The volume per atom of K3Ta3B2O12 (P-62m) depends on the share of K replaced by Rb. We look for the setting that gives 13.23 Å³, within 0.01 Å³. Each run uses PBEsol in GPAW 26.7.0. Our data set gives results at 0, 33.3, 66.7 and 100 % only.

The first run, at 100 %, gives 13.40 Å³. The first run used a setting at one end of the range and gave a value that is too high. Only settings on one side remain. The next run therefore uses 66.7 %, which gives 13.32 Å³. The last two runs give a linear estimate of about 29 %. We choose 33.3 %, the closest setting, and find 13.23 Å³. That is close enough to 13.23 Å³, and we stop here after three runs.